### Crystals of three elements screened for a prescribed mean nearest-neighbour distance

Among 11 crystals of three elements, the one with a mean nearest-neighbour distance of 2.631 Å, within 0.060 Å, is sought. The mean nearest-neighbour distance is calculated with HSE06+D3 in VASP for one candidate at a time.

Known values of the mean atomic mass for the candidates are collected in the table below.

| candidate | mean atomic mass (u) |
|---|---|
| WMoSe4 (Amm2) | 99.28 |
| Mo4Se7S (R3m) | 80.72 |
| CuCN (P6mm) | 29.85 |
| H27SeC17 (P-1) | 6.90 |
| Ga8Se5S3 (P3m1) | 65.55 |
| WSeS (C2/m) | 98.29 |
| Bi2TeS2 (R-3m) | 121.94 |
| Ca2Al2Se5 (P-3m1) | 58.78 |
| H7C11N (P2_1/c) | 8.06 |
| ZrCu2Cl6 (R-3) | 47.89 |
| Ga2SnI6 (R3) | 113.28 |

For crystals of three elements, it is known from earlier results that a higher mean atomic mass is mostly accompanied by a larger mean nearest-neighbour distance. This trend is used to select the next candidate.

A first calculation is made for Ga8Se5S3, yielding 2.410 Å.

The last result falls short of the target. A candidate with a higher mean atomic mass is therefore calculated: Mo4Se7S (80.72 u), which yields 2.463 Å.

A higher mean atomic mass is sought in the next candidate because the last result lies below the target. This leads to WSeS, with 98.29 u, which gives 2.429 Å.

Contrary to expectation, WSeS gives a value further from the target. This indicates that the mean atomic mass is not all that counts, and further candidates are considered. A higher mean atomic mass is sought in the next candidate because the last result lies below the target. This leads to Ga2SnI6, with 113.28 u, which gives 2.634 Å.

The search ends here, since this crystal reaches the target of 2.631 Å within the tolerance after four runs.